Among 15 crystals of space group P3m1, the one with a transverse speed of sound of 3.39 km/s, within 0.10 km/s, was sought. The transverse speed of sound was calculated for one candidate at a time with MACE-MPA-0 in MACE.

The candidates are listed below together with their known mean atomic mass.

<table>
<tr><th>candidate</th><th>mean atomic mass (u)</th></tr>
<tr><td>ZnCdHgS3</td><td>79.09</td></tr>
<tr><td>Zn3TeSeS</td><td>72.46</td></tr>
<tr><td>YAl3Ga2N6</td><td>32.78</td></tr>
<tr><td>Co2BrN</td><td>52.94</td></tr>
<tr><td>Al2Ga3InP6</td><td>46.98</td></tr>
<tr><td>GaIn2Sb3</td><td>110.77</td></tr>
<tr><td>HfTiRuN3</td><td>61.57</td></tr>
<tr><td>AlGa2SbP2</td><td>58.36</td></tr>
<tr><td>FeMoBiP</td><td>97.94</td></tr>
<tr><td>Si11Ge</td><td>31.80</td></tr>
<tr><td>HfWMo2N4</td><td>76.28</td></tr>
<tr><td>AlIn3As3N</td><td>76.28</td></tr>
<tr><td>Co2PtRh</td><td>103.96</td></tr>
<tr><td>AlCuPt</td><td>95.20</td></tr>
<tr><td>AlGa2AsP2</td><td>50.55</td></tr>
</table>

The selection was guided by earlier results for crystals of space group P3m1, in which a higher mean atomic mass is mostly accompanied by a lower transverse speed of sound. The first candidate is HfTiRuN3, whose transverse speed of sound was calculated as 2.45 km/s. This result is too low, so a candidate with a lower mean atomic mass was taken next: YAl3Ga2N6, with a mean atomic mass of 32.78 u. It gave 4.67 km/s. According to a linear estimate, a mean atomic mass of about 49.38 u is required. The nearest candidate left is AlGa2AsP2, at 50.55 u, which gave 3.22 km/s. By a linear estimate from the two latest results, the target corresponds to a mean atomic mass of about 48.47 u. The closest remaining candidate, Al2Ga3InP6 at 46.98 u, yielded 3.34 km/s. With this, the sought crystal was found after four runs in total.